Target: a density of 4.33 g/cm³ for Ga3InS4 (P3m1), with a tolerance of 0.01 g/cm³. We vary the strain along [1-100] under uniaxial stress and calculate each case with LDA in SIESTA. Only -3, -1.5, 0, +1.5 and +3 % are possible settings for a run here.

We start at 0 % and get 4.37 g/cm³.

The current value is too high, and stretching a crystal usually lowers its density. So the next run uses +1.5 %. The result is 4.34 g/cm³. That is within the tolerance, so the search stops here.